**Finding a crystal with a given in-plane Young's modulus among single layers**

We have 11 single layers. We want one with an in-plane Young's modulus of 72.0 N/m, give or take 2.0 N/m. Each candidate is calculated separately with PBEsol in CP2K 2026.2. Here is a table of the mean nearest-neighbour distance for all candidates. The values come from earlier calculations.

```
candidate  mean nearest-neighbour distance (Å)
VS2                                       2.33
InSe                                      2.66
Al2TeSe                                   2.57
BAs                                       1.95
ZrSe2                                     2.69
HfTeSe                                    2.73
Sb2S3                                     2.73
MoSe2                                     2.53
PtSe2                                     2.52
GeSb2Te4                                  3.01
MoS2                                      2.40
```

Earlier results for single layers show a trend. Those with a larger mean nearest-neighbour distance mostly have a lower in-plane Young's modulus. We use this to guide our choice.

The first candidate is Al2TeSe. Its in-plane Young's modulus comes out as 63.3 N/m. The target is higher than this. We move to a crystal with a smaller mean nearest-neighbour distance. That is PtSe2, at 2.52 Å. The result is 70.9 N/m. This crystal is the one we wanted. The search ends after two runs.